### CrSbS3 (single layer): biaxial strain in its plane required for a target mean nearest-neighbour distance

At what biaxial strain in its plane does the mean nearest-neighbour distance of CrSbS3 (single layer) come to 2.4166 Å, within 0.0008 Å? This is settled by calculations with WC in SIESTA 5.4.2. Calculations are available only at -2.4, -1.2, 0, +1.2 and +2.4 %.

At 0 %, the first run yields 2.4123 Å. The value so far is too low. Since stretching a crystal usually moves its atoms apart, the next setting is +1.2 %, which gives 2.4162 Å. This is close enough to the target, and two runs suffice.